## Selection by density within a set of crystals that contain niobium

To determine which of 13 crystals that contain niobium has a density of 8.747 g/cm³ (tolerance 0.200 g/cm³), successive PBEsol calculations were performed in VASP 6.6.1, one candidate at a time. The candidates and their known mean atomic masses are listed in the table below.

```
candidate	structure	mean atomic mass (u)
ZrNb2N3	P-3m1	53
Nb4Al6Ag3Si3	Pmm2	59
Nb2CN	Pmmm	53
ZrHfTi2Nb2N6	C2	53
Nb15In	Pm-3m	94
TaNbCo4	P-6m2	85
YNbO4	Cmmm	41
TaNbMoSi6	P2	60
AgNbO3	C2/m	50
HfNb4VN6	P3m1	57
TiNbPb2O6	P4/mmm	65
Hf5NbC2N4	P-3m1	89
TiTaNbVO8	Pm	42
```

Earlier data for crystals that contain niobium suggest that the mean atomic mass and the density vary together: where the mean atomic mass is higher, the density is mostly higher as well. The choice of candidates followed this pattern. The first candidate, AgNbO3, gave a density of 5.797 g/cm³. With the result below the target, the search moved to TiNbPb2O6, whose mean atomic mass is higher at 65 u, and obtained 8.555 g/cm³. As the value lies within the tolerance, this is the crystal sought, found after two runs.